Goal: find, among 10 crystals that contain nitrogen, a crystal whose Young's modulus is within 10.00 GPa of 319.88 GPa. The Young's modulus of each candidate is calculated separately with PET-OMat-S in UPET 0.3.1.

The table below lists the volume per atom of every candidate, taken from earlier calculations.

| candidate | volume per atom (Å³) |
|---|---|
| YScAlN3 (Cmmm) | 11.98 |
| YSc2InN4 (Cmmm) | 12.74 |
| YAlGa2N4 (Pm) | 12.99 |
| TaWMo2N4 (Amm2) | 10.42 |
| ZrHf5CN5 (Cm) | 11.90 |
| Nb3CN (R3m) | 12.99 |
| NbCr2WN2 (P4mm) | 11.04 |
| Al3SbPN (P3m1) | 19.40 |
| HfTa2Nb2N5 (R3m) | 11.09 |
| Ta7NbN8 (P-6m2) | 10.77 |

Among crystals that contain nitrogen, a larger volume per atom has mostly gone with a lower Young's modulus in earlier results, and the search uses this as a guide.

We start with HfTa2Nb2N5: 214.09 GPa. To bring the value up, Ta7NbN8 is chosen for its smaller volume per atom of 10.77 Å³. It yields 457.36 GPa. To bring the value down, NbCr2WN2 is chosen for its larger volume per atom of 11.04 Å³. It yields 355.05 GPa. Based on the results so far and the search rule, the wanted crystal should have a volume per atom between 11.04 Å³ and 11.09 Å³. None of the untried candidates lies in this range. The closest result was that of NbCr2WN2, at 355.05 GPa.